At which biaxial strain in the (0001) plane does Zr2SN2 (P-3m1) reach an elastic constant C12 of 131.47 GPa, to within 2.00 GPa? This is settled by PBEsol calculations run in Quantum ESPRESSO 7.5. We can run at -1, 0, +1 and +2 %, with nothing in between.

A first run is made at 0 % and gives 146.95 GPa.

Above target so far. To find out which way to go, the next run is at +1 % and gives 130.68 GPa.

Close enough to 131.47 GPa. Done after two runs.